### Which biaxial strain in the (001) plane gives the wanted maximum zone-centre phonon frequency without LO shift for SiPbO3 (cubic perovskite)

I want the biaxial strain in the (001) plane at which the maximum zone-centre phonon frequency without LO shift of SiPbO3 (cubic perovskite) reaches 597.1 cm⁻¹, within 8.0 cm⁻¹. I calculate it with r2SCAN in the unnamed plane-wave code. I have no settings other than -4.5, -3, -1.5 and 0 % to work with.

I begin with 0 % and get 562.2 cm⁻¹. Since the first run sat at an extreme setting and gave too low a value, only one direction is left to search. The next run used −3 %. It gave 650.1 cm⁻¹. From a straight line through the last two runs: about −1.2 %. Next run at −1.5 %, the closest I can use. Result: 598.4 cm⁻¹. That is within the tolerance, so I stop here.